The question here is which of 15 crystals of four elements has a band gap of 3.3 eV, within 0.1 eV. The band gap is calculated for one candidate at a time with PW91 in SIESTA 5.4.2. For each candidate, the mean nearest-neighbour distance is already known from earlier calculations and is given in the following table.

| candidate | structure | mean nearest-neighbour distance (Å) |
|---|---|---|
| AlGaInN3 | P3m1 | 1.966 |
| Hf2TiVO8 | Cm | 1.902 |
| MgCdAsCl | P-6m2 | 2.683 |
| Sr3LiSbO6 | R-3c | 2.195 |
| BaPbSO5 | Cm | 1.836 |
| Ga3In2Sb4P | R3m | 2.659 |
| La4HfTi3O14 | R-3m | 2.088 |
| BaReBiSb | I4/mmm | 3.049 |
| TiIrW2O8 | Cmm2 | 1.956 |
| Sr2ScTaO6 | P4/mmm | 2.149 |
| BaLa2TiO6 | R32 | 2.122 |
| Sr3Zn6Sb5As | P31m | 2.791 |
| Nb3AlPtMo3 | R3 | 2.602 |
| Ba2ZrSnO6 | P4/mmm | 2.274 |
| Ba2HfPbO6 | P4/mmm | 2.291 |

For crystals of four elements, earlier results indicate that a larger mean nearest-neighbour distance usually comes with a smaller band gap. The search uses this as a guide. First, BaReBiSb is calculated, giving a band gap of 0.0 eV. The result is too low, so the next candidate should have a smaller mean nearest-neighbour distance: La4HfTi3O14, at 2.088 Å, which gives 3.0 eV. A straight line through the last two results puts the target at a mean nearest-neighbour distance of about 1.992 Å. Of the candidates left, AlGaInN3 comes nearest at 1.966 Å, and it gives 0.7 eV. With AlGaInN3, the result departs from the target rather than approaching it, so mean nearest-neighbour distance does not account for everything. The search proceeds. To bring the value up, the next candidate is BaPbSO5, whose mean nearest-neighbour distance is smaller at 1.836 Å. The result is 3.2 eV. Since the result is close enough to the target of 3.3 eV, this is the crystal sought, found after four runs.